Which of 12 crystals of two elements has a mean nearest-neighbour distance of 2.454 Å, to within 0.030 Å? To answer this, the mean nearest-neighbour distance is calculated for individual candidates in turn, using r2SCAN in the unnamed code. For all candidates, the mean atomic mass is available in advance, as given in the following table.

```json
[
  {"candidate": "Ta3Sn (Pm-3n)", "mean atomic mass (u)": 165.4},
  {"candidate": "BaGa2 (P6/mmm)", "mean atomic mass (u)": 92.3},
  {"candidate": "SiGe4 (I-4m2)", "mean atomic mass (u)": 63.7},
  {"candidate": "Pt2Si (P-62m)", "mean atomic mass (u)": 139.4},
  {"candidate": "LiAu5 (F-43m)", "mean atomic mass (u)": 165.3},
  {"candidate": "RhAs2 (P2_1/c)", "mean atomic mass (u)": 84.3},
  {"candidate": "NbO2 (I4_1/amd)", "mean atomic mass (u)": 41.6},
  {"candidate": "GaSe (rock salt)", "mean atomic mass (u)": 74.3},
  {"candidate": "AlAu2 (I4/mmm)", "mean atomic mass (u)": 140.3},
  {"candidate": "Co2P (antifluorite)", "mean atomic mass (u)": 49.6},
  {"candidate": "Sc2O3 (R-3)", "mean atomic mass (u)": 27.6},
  {"candidate": "AlCu (P3m1)", "mean atomic mass (u)": 45.3}
]
```

For crystals of two elements, earlier results indicate that the mean nearest-neighbour distance is mostly larger where the mean atomic mass is higher. This trend is used to select the next candidate. A first calculation, for AlAu2, gives 2.735 Å. To lower the result, the next crystal has a lower mean atomic mass: BaGa2, at 92.3 u. Its calculation gives 2.903 Å. The value for BaGa2 departs from the target in the direction opposite to that expected. Factors other than the mean atomic mass are therefore involved. The search is continued. Since the result exceeds the target, the next candidate should have a lower mean atomic mass. This is Sc2O3 (27.6 u), which gives 2.058 Å. The linear estimate based on the last two results corresponds to a mean atomic mass of approximately 57.9 u. The next candidate is therefore SiGe4, with 63.7 u, which gives 2.430 Å. This satisfies the target: SiGe4 gives 2.430 Å. The search ends here.